### Co (fcc): setting the density of states near the Fermi level by share of Co replaced by Pt

The question is which share of Co replaced by Pt brings the density of states near the Fermi level of Co (fcc) to 1.437 states/eV per atom, within 0.010 states/eV per atom. Calculations with PBEsol+SOC in VASP 6.6.1 answer it. Before these calculations, each structure was relaxed with r2SCAN. The set of possible settings is limited to 0, 12.5, 50, 87.5 and 100 %.

The first run, at 87.5 %, gives 1.378 states/eV per atom.

This undershoots the target. A second setting, 100 %, tests the direction. The result is 1.442 states/eV per atom.

The value falls inside the tolerance. The search took two runs in all.